For W3MoS8 (Pmm2), I searched for the biaxial strain in the (010) plane that brings the density to 7.486 g/cm³ ± 0.020 g/cm³. All runs used PBE+D3(BJ) in VASP 6.6.1. In this setup, runs are possible only at -3.6, -2.4, -1.2 and 0 %.

At 0 %, the first result was 7.197 g/cm³.

The value so far is too low. Since stretching a crystal usually lowers its density, I moved to -2.4 %, which gave 7.494 g/cm³. The result lies within the tolerance of the target, so no further runs are needed.